At which biaxial strain in the (010) plane does BaTiO3 (Amm2) have a strain normal to the plane of -0.6 %? A deviation of up to 0.1 % is accepted. The search uses PBEsol calculations run in VASP. Calculations can be performed at -1.5, -0.75, +0.75 and +1.5 % and at no other setting.

The search starts at -0.75 %. The result is 0.3 %.

The current value is too high. It is known that a crystal that is stretched in a plane usually gets thinner across it. The next setting is chosen on that basis. The run uses +1.5 %. It gives -0.6 %.

This value is within the tolerance around the target of -0.6 %. The search is complete after two runs.